The question addressed here is which of 8 crystals of space group C222 that contain oxygen reaches a density of 5.368 g/cm³, allowing a deviation of 0.100 g/cm³. Candidates were calculated singly with PBEsol in VASP. The table below lists the mean atomic mass of each candidate, which is already known.

```
candidate  mean atomic mass (u)
Hf2GeO6                   58.40
ScNb2AlO8                 32.15
TaNb2VO8                  45.47
ZrHfRu2O8                 49.99
HfTi2SiO8                 35.86
Zr2GeO6                   39.01
Zr3HfO8                   48.35
Ti2GeO6                   29.37
```

In earlier results for crystals of space group C222 that contain oxygen, crystals with a higher mean atomic mass have mostly shown a higher density. This observation is used to choose among the candidates. A first calculation on ZrHfRu2O8 yields 6.433 g/cm³. The next candidate is TaNb2VO8, selected for its lower mean atomic mass of 45.47 u, since the previous value was too high. Its result is 6.278 g/cm³. As the result exceeds the target, the search moves to a lower mean atomic mass. The next candidate, HfTi2SiO8 (35.86 u), yields 5.314 g/cm³. This crystal meets the target within the tolerance and is the one sought.